## Search over biaxial strain in the (100) plane for a target minimum direct gap in MoSeS (Cm)

The task was to find the biaxial strain in the (100) plane at which the minimum direct gap of MoSeS (Cm) reached 1.089 eV, within 0.010 eV. This was determined with PBE+D3(BJ) calculations in GPAW. Only the settings -3.6, -2.4, -1.2 and 0 % were available for runs.

The first run, at 0 %, gave 1.141 eV. The initial setting was at one end of the range, and the result was too high. All remaining candidates lay on one side of it. The next run used -2.4 % and gave 1.020 eV.

The last two runs, joined by a straight line, indicated about -1.0 %. At -1.2 %, the closest available, the result was 1.087 eV. That value lay within the tolerance, and the search was closed.